For GaBAsP (P3m1), we look for the biaxial strain in the (0001) plane at which the volume per atom comes to 16.651 Å³, within 0.030 Å³. Each run is a calculation with r2SCAN in VASP 6.6.1. Calculations are available only at the following settings: -2.4, -1.6, -0.8 and 0 %.

The search begins at 0 %, where the result is 16.885 Å³. The value so far is too high. Since stretching a crystal usually gives it more volume, the next setting should lie on the side this indicates, so we try -1.6 %. It gives 16.420 Å³. A linear estimate from the last two runs puts the target at about -0.81 %. The nearest setting we can use is -0.8 %, and it gives 16.651 Å³. This lies close enough to the target, and we stop here.